Locating a chosen minimum direct gap among crystals of three elements

Which of 12 crystals of three elements has a minimum direct gap of 4.8 eV, within 0.2 eV? To find out, the minimum direct gap is calculated with PBE in Quantum ESPRESSO 7.5 for one candidate at a time.

The table that follows lists the formation energy of each candidate, taken from earlier calculations.

| candidate | formation energy (eV/atom) |
|---|---|
| LaCrO3 (R-3c) | -2.80 |
| In7AsP6 (Imm2) | -0.24 |
| HfSiO4 (F222) | -2.99 |
| Zn3Te2Se (P3m1) | -0.52 |
| Cs2SiF6 (Fm-3m) | -3.16 |
| GeSnSe2 (Cmc2_1) | -0.32 |
| AlBiO3 (R3c) | -2.05 |
| Al4PN3 (Pm) | -0.97 |
| SiGe3O8 (C2) | -1.89 |
| Mg2SiO4 (I4/mmm) | -2.42 |
| Ga3In5O12 (P1) | -1.60 |
| Ca3Zr2O7 (I4/mmm) | -3.10 |

Earlier results for crystals of three elements show that those with a higher formation energy mostly have a smaller minimum direct gap. This trend guides the choice of candidates.

1. The search starts with Zn3Te2Se. Its minimum direct gap is 0.5 eV.
2. With the last value too low, LaCrO3 is taken next, as its formation energy (-2.80 eV/atom) is lower. The calculation yields 1.6 eV.
3. Since the value falls short of the target, the search moves to Cs2SiF6, whose formation energy of -3.16 eV/atom is lower. Its result is 6.9 eV.
4. The linear estimate from the last two results is a formation energy of about -3.02 eV/atom. Closest to this among those left is HfSiO4 at -2.99 eV/atom, giving 4.8 eV.

That matches the target of 4.8 eV within the tolerance, so this is the crystal that was looked for.